At which pressure does the density of MgZn2O3 (P3m1) reach 4.61 g/cm³, within 0.01 g/cm³? Calculations with SevenNet-0 in SevenNet are used to find it. Only the settings 0, 2, 4 and 6 GPa are available for runs.

The search begins at 0 GPa, which gives 4.54 g/cm³. Value too low. The correction follows from the fact that pressure raises the density, so 4 GPa is run next and gives 4.68 g/cm³. From the last two runs, a linear estimate gives roughly 2.0 GPa. The closest setting that can be used is 2 GPa. It yields 4.61 g/cm³. That meets the target of 4.61 g/cm³. Search complete.